At which biaxial strain in the (11-20) plane does the effective electron mass of KNbO3 (R3m) reach 0.560 mₑ, to within 0.020 mₑ? Calculations with HSE06 in the unnamed code answer this. Runs are possible only at -4.5, -3, -1.5 and 0 %.

First run at 0 %: the result is 0.817 mₑ. -1.5 % comes next and gives 0.569 mₑ. The opening run, made at the end of the range, came out too high, which left only one direction to search. That meets the target of 0.560 mₑ within the tolerance, so no further runs are needed.